Which of 8 crystals of space group P2/m reaches a degree of spin polarisation near the Fermi level of 36.5 %, within 1.0 %? Candidates are calculated one after another with PBE+D3(BJ) in the unnamed plane-wave code. The candidates and their mean nearest-neighbour distances, from earlier calculations:

```
candidate  mean nearest-neighbour distance (Å)
FeCoO4                                   1.870
HfVS4                                    2.412
TiVTe4                                   2.708
VPtS4                                    2.373
ZrVS4                                    2.414
VSnS4                                    2.407
CoNiO4                                   1.871
VPtSe4                                   2.505
```

Among crystals of space group P2/m, a larger mean nearest-neighbour distance has mostly gone with a lower degree of spin polarisation near the Fermi level in earlier results. The search uses this to choose candidates. Starting with FeCoO4, the calculated degree of spin polarisation near the Fermi level is 85.6 %. TiVTe4 follows, chosen for its larger mean nearest-neighbour distance of 2.708 Å. Result: 37.0 %. This is close enough to 36.5 %. The crystal sought has been found after two runs.